## Locating a chosen density among crystals of space group P-6m2

Among 11 crystals of space group P-6m2, we look for one whose density comes to 8.16 g/cm³, allowing 0.20 g/cm³. The density is obtained with MACE-MPA-0 in MACE 0.3.16, candidate by candidate. The table below lists the mean atomic mass of each candidate, which is already known.

| candidate | mean atomic mass (u) |
|---|---|
| La2GaInNi8 | 78 |
| ZnBeS2 | 35 |
| Na6SeC | 29 |
| Mn2SbCl | 67 |
| Sc2AlAs3 | 57 |
| VMoP2 | 52 |
| CoRh | 81 |
| In2Ni3Sn | 87 |
| Sc5InN6 | 35 |
| Rb4CuPBr3 | 75 |
| HfNbCN | 74 |

For crystals of space group P-6m2, earlier results link a higher mean atomic mass to a higher density in most cases. The choice of the next candidate follows this rule. For Rb4CuPBr3, the first candidate, the calculation gives 2.94 g/cm³. With the last value too low, In2Ni3Sn is taken next, as its mean atomic mass (87 u) is higher. The calculation yields 8.28 g/cm³. Since this falls within the tolerance, the search is complete and this crystal is the answer.